A maximum atomic spin moment of 2.85 μB, within 0.01 μB, is targeted for Fe4CoNi4Pt (Pm) by varying the biaxial strain in the (001) plane. All runs were made in SIESTA with PBEsol. The crystal structures had been relaxed beforehand with PBE, a different method from the one used here. Apart from 0, +1.5, +3 and +4.5 %, no settings are accessible to the runs.

The first run, at 0 %, gives 2.79 μB.

+3 % was taken next, giving 2.85 μB. This follows because the first run, made at an extreme setting, was too low, so only settings on one side were left.

The result is close enough to the target of 2.85 μB, and two runs were needed in total.